## Finding the strain along [110] under uniaxial stress that gives Ta (bcc) a chosen mean nearest-neighbour distance

We want the mean nearest-neighbour distance of Ta (bcc) at 2.8547 Å, within 0.0009 Å. Calculations with EAM in LAMMPS 22 Jul 2025 tell us which strain along [110] under uniaxial stress achieves this. We treat the settings as a discrete list: 0, +0.8, +1.6 and +2.4 %. A run at any value outside this list is not possible.

A first calculation at 0 % gives 2.8602 Å. Our first choice is the setting at one end of the range, and the result is too high. Only one side is left to search. We continue with +0.8 %, which gives 2.8542 Å. That meets the target: at +0.8 % the value is 2.8542 Å. Between the runs, an interpolation places exactly 2.8547 Å at about +0.733 %.